# Search of tantalum-doped crystals that contain carbon for a given change in volume per atom

Goal: among 11 tantalum-doped crystals that contain carbon, find one with a change in volume per atom of 1.4 %, within 0.1 %. Change in volume per atom is calculated one candidate at a time with SevenNet-0 in SevenNet 0.13.0. Earlier calculations supply distance to the site's neighbours for all candidates, listed below.

```
candidate  crystal structure                                                              defect  mean distance to neighbours (Å)
Nb2CN                  P-3m1  Ta-doped, +2% biaxial strain in the (0001) plane, cell of 36 atoms                             2.21
TiCrC2                  R-3m                                          Ta-doped, cell of 28 atoms                             2.16
Zr3CN2                 P-3m1                                          Ta-doped, cell of 24 atoms                             2.29
Hf2Al4C5                R-3m                                          Ta-doped, cell of 33 atoms                             2.31
NbWC                    P3m1                                          Ta-doped, cell of 27 atoms                             2.16
ZrVC2                   R-3m                                          Ta-doped, cell of 28 atoms                             2.20
Nb5C2N3                   Cm                                          Ta-doped, cell of 30 atoms                             2.24
Hf4WC5                  R-3m                                          Ta-doped, cell of 30 atoms                             2.26
TiSiC2                  P3m1                                          Ta-doped, cell of 32 atoms                             2.05
Nb2Cr2CN                P4mm                                          Ta-doped, cell of 24 atoms                             2.20
V2CN                  P4/mmm                                          Ta-doped, cell of 32 atoms                             2.13
```

Earlier results on tantalum-doped crystals that contain carbon show a trend: where distance to the site's neighbours is larger, change in volume per atom is mostly smaller. Candidates are chosen with this in mind.

The first crystal calculated is Ta-doped V2CN, with a change in volume per atom of 2.8 %.

Result too high. Next candidate Ta-doped Nb2CN, distance to the site's neighbours 2.21 Å, larger than before. Result 0.0 %.

This lies below the target. A crystal with a smaller distance to the site's neighbours is tried next: Ta-doped TiCrC2, at 2.16 Å. The result is 1.5 %.

Match found after three runs: this is the crystal that was sought.